For AlGa2P3 (I-4m2), we look for the biaxial strain in the (001) plane that brings the mean nearest-neighbour distance to 2.375 Å, allowing a deviation of 0.001 Å, and we do so by running PBE calculations in VASP. The calculations, however, can be carried out only at -2.4, -1.6, -0.8 and 0 %, so any answer has to come from among these settings.

Our first run is made at -2.4 % and returns 2.362 Å. So far the result is too low. Physics tells us that stretching a crystal usually moves its atoms apart, and following that hint we move to -1.6 %, where the value comes out at 2.368 Å. Fitting a straight line to the last two points, we expect the target at about -0.67 %, so the next run is at -0.8 %, the nearest available setting. It yields 2.375 Å. The result therefore lies close enough to the target of 2.375 Å, and we stop after three runs.